Finding the biaxial strain in the (110) plane that gives AgGaS2 (I-42d) a chosen minimum direct gap

At what biaxial strain in the (110) plane does the minimum direct gap of AgGaS2 (I-42d) come to 1.49 eV, within 0.01 eV? Calculations with r2SCAN+rVV10 in VASP answer this. For the geometry, we relied on structures that had already been relaxed with HSE06. The available settings are limited to -3, -1.5, 0, +1.5 and +3 %.

Our first try is at -3 %, which gives 1.61 eV. The value from the first run, made at one end of the range of settings, is too high. The remaining candidates all lie on one side of it. Taking -1.5 % next, we get 1.55 eV.

From a straight line through the previous two runs, the estimate is about 0.0 %. The next run is at 0 %, as near to it as we can get, giving 1.49 eV. The result falls within the tolerance, so the search is finished after three runs.